Strain normal to the plane of GeSnO2 (P4/nmm) as a function of biaxial strain in the (001) plane

Calculations with rev-vdW-DF2 in VASP were used to determine the biaxial strain in the (001) plane at which the strain normal to the plane of GeSnO2 (P4/nmm) reaches -0.48 %, within 0.09 %. No settings other than -1.5, -0.75, +0.75 and +1.5 % were considered in the calculations.

The first run, at -0.75 %, gives 0.46 %. The next run used +1.5 %, which gave -0.87 %. This setting was chosen on the side indicated by physics, since a crystal that is stretched in a plane usually gets thinner across it and the preceding value was too high.

The last two runs, joined by a straight line, place the target at about +0.84 %. At +0.75 %, the nearest setting available, -0.43 % is obtained. This value lies within the tolerance, so the search was concluded after three runs.